### Tuning the minimum direct gap of WMo3Se8 (P-6m2) by varying the biaxial strain in the (0001) plane

For WMo3Se8 (P-6m2), find the biaxial strain in the (0001) plane that gives a minimum direct gap of 1.20 eV, within 0.01 eV. Method PBE, program CP2K 2026.2. All structures had been relaxed with rev-vdW-DF2 before these calculations. Settings other than 0, +0.5, +1 and +1.5 % cannot be run.

First run at 0 %: 1.30 eV. With the first run at an end of the range and its value too high, only one direction is left. Running +0.5 % gives 1.25 eV.

A straight line through the last two results points to about +1.00 %. +1 % is the nearest setting and gives 1.20 eV. The target of 1.20 eV is met within tolerance, so the search stops here.

The runs described above are listed below in the order they were made.

| strain (%) | minimum direct gap (eV) |
|---|---|
| 0 | 1.30 |
| 0.5 | 1.25 |
| 1 | 1.20 |